At what pressure does the mean nearest-neighbour distance of Zr2Ag (I4/mmm) reach 2.9456 Å, within 0.0020 Å? We answer this with PBEsol calculations in VASP 6.6.1. Calculations can only be run at the following settings: 0, 1.5, 3, 4.5 and 6 GPa.

At 0 GPa the result is 2.9909 Å. So far the result is too high, and pressure usually brings the atoms closer together. That points to 1.5 GPa, which gives 2.9779 Å.

The change was in the right direction but too small, so the next run is at 3 GPa, giving 2.9660 Å. Linearly, the target should lie near 5.6 GPa. The closest setting available is 6 GPa, and it gives 2.9455 Å. That is within the tolerance of the target, so the search stops here.